My aim was to find a crystal among 11 crystals that contain silver with a minimum direct gap of 2.57 eV, allowing a deviation of 0.10 eV. Each candidate was calculated separately with HSE06@PBE in GPAW. The atomic positions and cell shapes come from a relaxation that I had done before with LDA. I started from the known mean atomic mass of the candidates, listed below.

<table>
<tr><th>candidate</th><th>mean atomic mass (u)</th></tr>
<tr><td>Ag2O (Pn-3m)</td><td>77.25</td></tr>
<tr><td>AgBiF4 (R-3m)</td><td>65.47</td></tr>
<tr><td>Ag2Se (Pn-3m)</td><td>98.24</td></tr>
<tr><td>YInAg2Te4 (I-4)</td><td>116.23</td></tr>
<tr><td>Ag2BrCl (R-3m)</td><td>82.77</td></tr>
<tr><td>Li5AgCl6 (C2/m)</td><td>29.61</td></tr>
<tr><td>AlAgH2CO5 (Imma)</td><td>22.89</td></tr>
<tr><td>AgI (rock salt)</td><td>117.39</td></tr>
<tr><td>Ag3AuS2 (R32)</td><td>97.45</td></tr>
<tr><td>LaAgO2 (R-3m)</td><td>69.69</td></tr>
<tr><td>BeGaAgS3 (P-1)</td><td>47.13</td></tr>
</table>

For crystals that contain silver, earlier results suggest that the minimum direct gap is mostly smaller when the mean atomic mass is higher. I used this rule to pick candidates.

I started with LaAgO2, which gave 4.47 eV.

This was too high, so I chose a crystal with a higher mean atomic mass next: YInAg2Te4, whose mean atomic mass is 116.23 u. It gave 1.94 eV.

A linear estimate from the last two results pointed to a mean atomic mass of about 104.64 u. I picked Ag2Se, with 98.24 u, as the closest remaining crystal and obtained 2.61 eV.

That meets the target of 2.57 eV within the tolerance, so this is the crystal I wanted, found after three runs.